We have 14 crystals that contain germanium, and we want the one whose minimum direct gap comes to 2.2 eV, give or take 0.2 eV. Each candidate gets its own HSE06 calculation in VASP. Each candidate's volume per atom is already known from earlier calculations, and the table collects them:

<table>
<tr><th>candidate</th><th>structure</th><th>volume per atom (Å³)</th></tr>
<tr><td>SrGeTeO6</td><td>P312</td><td>13.48</td></tr>
<tr><td>GeSe2</td><td>P3_121</td><td>27.51</td></tr>
<tr><td>In2Ge2O7</td><td>C2/m</td><td>12.98</td></tr>
<tr><td>CdCu2GeSe4</td><td>I-4</td><td>23.49</td></tr>
<tr><td>Cu2GePbSe2S2</td><td>C2</td><td>22.89</td></tr>
<tr><td>GeS2</td><td>P3_121</td><td>23.43</td></tr>
<tr><td>GeO2</td><td>I-42d</td><td>16.58</td></tr>
<tr><td>ZrGeO4</td><td>I4_1/a</td><td>10.40</td></tr>
<tr><td>BaGe2PbO6</td><td>Fm-3m</td><td>11.58</td></tr>
<tr><td>Ge2TeSe</td><td>R3m</td><td>25.25</td></tr>
<tr><td>GeO2</td><td>P3_121</td><td>14.07</td></tr>
<tr><td>MgGeAs2</td><td>I-42d</td><td>24.61</td></tr>
<tr><td>Ge2Bi2Te5</td><td>Cm</td><td>32.99</td></tr>
<tr><td>TiGeO3</td><td>cubic perovskite</td><td>11.33</td></tr>
</table>

To choose the next candidate, we lean on earlier results for crystals that contain germanium, which show that those with a larger volume per atom mostly have a smaller minimum direct gap. Starting with CdCu2GeSe4, the minimum direct gap is 1.0 eV. As the result falls short of the target, GeO2 (I-42d), with a smaller volume per atom of 16.58 Å³, is calculated next and gives 6.0 eV. Linearly, the last two results point to a volume per atom near 21.83 Å³. The closest candidate still open is Cu2GePbSe2S2 at 22.89 Å³, which gives 2.3 eV. So this crystal is the one we wanted, and we are done.